This search sought the biaxial strain in the (11-20) plane giving AlGaBAs3 (P3m1) a density of 4.448 g/cm³, within 0.010 g/cm³. All runs used PET-OMat-S with UPET 0.3.1. Runs were possible only at 0, +1, +2 and +3 %.

Run 1 was made at 0 % and gave 4.511 g/cm³. The last value came out too high. As stretching a crystal usually lowers its density, the appropriate side was clear, and +2 % produced 4.384 g/cm³.

A straight line through the last two runs reached the target at about +1.0 %. The nearest available setting, +1 %, gave 4.447 g/cm³. As this lay within the tolerance, the search stopped here, having used three runs.